Among 11 crystals of space group Imm2, one with a minimum direct gap of 3.4 eV is sought. The tolerance is 0.1 eV. Candidates are calculated one after the other with PBEsol in GPAW. Before these calculations, the structures had been relaxed with PBE.

Each candidate's mean atomic mass is given in the following table.

| candidate | mean atomic mass (u) |
|---|---|
| NaLiC2 | 13.5 |
| AlGa2P3 | 43.2 |
| BaCaZr2O6 | 45.6 |
| BaSrTi2O6 | 41.7 |
| AlGa2Sb3 | 88.6 |
| Ga4InP5 | 54.9 |
| ScAlBi2O6 | 58.6 |
| YNbO4 | 41.0 |
| AlGa2As3 | 65.2 |
| AlGa2N3 | 34.7 |
| Al4GaAs5 | 55.2 |

Earlier results cover crystals of space group Imm2. In them, a smaller minimum direct gap usually accompanies a higher mean atomic mass. That trend guides which candidate comes next.

A first calculation for AlGa2N3 gives 2.3 eV. The value falls short. A lower mean atomic mass should help. NaLiC2 has 13.5 u and gives 3.4 eV. This is the crystal sought. The search is complete.